**Share of Mo replaced by Ta needed for a given density of Mo (bcc)**

The question is at which share of Mo replaced by Ta the density of Mo (bcc) reaches 15.835 g/cm³, within 0.300 g/cm³. Calculations with LDA in GPAW answer it. Runs are available only at 0, 25, 50, 75 and 100 %.

Starting at 0 %, the calculation gives 10.617 g/cm³.

The starting setting was the most extreme one available. Its value fell short of the target. Settings on the far side do not exist, so the search moved the other way. With 25 %, the value is 12.599 g/cm³.

A linear estimate from the last two runs puts the target near 66 %. The closest setting is 75 %, which gives 16.042 g/cm³.

The target of 15.835 g/cm³ is reached within the tolerance. The search ends here after three runs.

The table below lists all runs described above, in the order in which they were made.

```
share replaced (%),density (g/cm³)
0,10.617
25,12.599
75,16.042
```